# Matching a target maximum zone-centre phonon frequency without LO shift within crystals that contain hafnium

The task is to find, among 12 crystals that contain hafnium, one with a maximum zone-centre phonon frequency without LO shift of 799 cm⁻¹ ± 20 cm⁻¹. The candidates are calculated one after another with SevenNet-0+D3(BJ) in SevenNet. The table below gives the volume per atom of every candidate, taken from earlier calculations.

| candidate | structure | volume per atom (Å³) |
|---|---|---|
| Hf2SiGeO8 | Imm2 | 10.64 |
| HfTiPb2O6 | P2_1/c | 13.06 |
| HfSnSe2S2 | Pm | 23.04 |
| HfSiO4 | I4_1/a | 9.69 |
| HfSn3SeS7 | P3m1 | 22.42 |
| Ca2HfSnO6 | C2/m | 12.77 |
| MgHf2ZnO6 | R3 | 11.54 |
| HfSi2GeO8 | I-4m2 | 10.18 |
| CaHf2SnO6 | Amm2 | 13.99 |
| CaHf2PbO6 | Imm2 | 13.37 |
| Zr3HfS8 | I-42m | 20.11 |
| Zr2HfTiSe8 | I-42m | 22.69 |

For crystals that contain hafnium, earlier results suggest that a larger volume per atom usually comes with a lower maximum zone-centre phonon frequency without LO shift, so the choice follows that trend.

For HfSn3SeS7, chosen first, the result is 332 cm⁻¹. This is too low, so a crystal with a smaller volume per atom is taken next: CaHf2PbO6, with 13.37 Å³. It gives 790 cm⁻¹. Since this value is within the tolerance of the target, the crystal is the one sought, found after two runs.